Which of 8 crystals of three elements has an effective hole mass of 1.21 mₑ, within 0.06 mₑ? To find out, we calculate the effective hole mass with PBEsol in VASP, one candidate at a time.

Before starting, it helps to look at the band gap of the candidates, which earlier calculations have already provided.

```
candidate         band gap (eV)
Pb2Bi2O7 (Fd-3m)            1.8
CdCN2 (I-42d)               2.6
Zn5HgTe6 (P3m1)             0.5
ScAgSe2 (P-3m1)             0.4
LaYS3 (P3m1)                2.0
Al5Sb2P3 (Cm)               0.6
MgAg6Cl8 (Fm-3m)            1.0
Ge3SnO8 (Immm)              1.2
```

Among crystals of three elements, earlier results show that the effective hole mass is mostly larger when the band gap is larger. This guided which candidate we tried.

1. We begin the search with Pb2Bi2O7 and obtain an effective hole mass of 4.31 mₑ.
2. That is too high. The next candidate should have a smaller band gap, so we choose Zn5HgTe6, with 0.5 eV, and obtain 0.18 mₑ.
3. A linear estimate from the last two results points to a band gap of roughly 0.8 eV. Among the crystals not yet calculated, MgAg6Cl8 is nearest at 1.0 eV, and we obtain 0.66 mₑ.
4. That is too low. The next candidate should have a larger band gap, so we choose Ge3SnO8, with 1.2 eV, and obtain 1.31 mₑ.

In all, four runs were made. Read together with the rule behind the search, their results put the band gap of the wanted crystal between 1.0 eV and 1.2 eV. No remaining candidate has a band gap in that range, so the search ends without a result. The closest was Ge3SnO8, at 1.31 mₑ.